## Which pressure brings W2Te3Se (P3m1) to the target lattice parameter c?

At which pressure does the lattice parameter c of W2Te3Se (P3m1) come to 13.140 Å, within 0.030 Å? We answer this with MACE-MPA-0+D3(BJ) calculations in MACE 0.3.16. Calculations are only available at the following settings: 0, 2, 4 and 6 GPa.

Our first run is at 0 GPa and gives 13.571 Å. So far the result is too high. We know that pressure usually shortens the lattice parameters, and that points the search toward 2 GPa. The run with 2 GPa gave 13.300 Å. The linear estimate from the last two runs is about 3.2 GPa. The nearest setting we can use is 4 GPa, and it gives 13.146 Å. With that, the result is within the tolerance and the search is done.